## Which pressure gives the wanted lattice parameter a for Ba3Ti2SnO9 (P4/mmm)

Target: a lattice parameter a of 4.0001 Å for Ba3Ti2SnO9 (P4/mmm), within 0.0040 Å. The setting to vary is the pressure. All runs use rigid-ion Morse in LAMMPS 22 Jul 2025. Only 0, 4, 8 and 12 GPa can be used. Other settings are not available for runs.

A first calculation at 0 GPa gives 4.0598 Å. So far the result is too high. Since pressure usually shortens the lattice parameters, the search moves to 8 GPa. That run gives 3.9979 Å. That is close enough to 4.0001 Å. No further runs are needed. Between the runs, interpolation places exactly 4.0001 Å at roughly 7.72 GPa.